To find the biaxial strain in the (001) plane that brings the mean nearest-neighbour distance of Ti3MoSi3Ge (Pm) to 2.53 Å within 0.01 Å, a series of PET-MAD-S 1.6 calculations was run in UPET. Calculations are, however, available only at -1.5, 0, +1.5 and +3 %, so the answer must be drawn from these settings alone.

Starting at −1.5 %, one obtains 2.46 Å. It is known that stretching a crystal usually moves its atoms apart. As the result obtained so far is too low, the search moves accordingly to 0 %, where the value is 2.48 Å.

A linear estimate from the last two points places the target near +3.7 %, so the next run is at +3 %, the closest setting available. It gives 2.52 Å. This agrees with the target of 2.53 Å to within the tolerance, and the search ends after three runs.

The runs described above are listed in the table below, in the order in which they were carried out.

| strain (%) | mean nearest-neighbour distance (Å) |
|---|---|
| −1.5 | 2.46 |
| 0 | 2.48 |
| 3 | 2.52 |